Which pressure gives PbTiO3 (P4mm) the required band gap

PBEsol calculations in VASP locate the pressure that gives PbTiO3 (P4mm) a band gap of 1.608 eV, within 0.020 eV. The setup permits calculations at 0, 4, 8 and 12 GPa and at no other settings.

The first run, at 0 GPa, gives 1.649 eV.

The search opens at the extreme end of the range, and the result there is too high. That leaves settings on one side only. We run 8 GPa next and obtain 1.516 eV.

The straight line through the two latest runs hits the target at about 2.5 GPa. We take 4 GPa, the nearest setting, and obtain 1.566 eV.

The search ends without a match. Settings 0 GPa and 4 GPa are neighbours and bracket the target of 1.608 eV, yet both results fall outside the tolerance. Setting 0 GPa comes closest with 1.649 eV. Linear interpolation between the two places the target at about 2.0 GPa.

For reference, the table lists each run described above in order of execution.

| pressure (GPa) | band gap (eV) |
|---|---|
| 0 | 1.649 |
| 8 | 1.516 |
| 4 | 1.566 |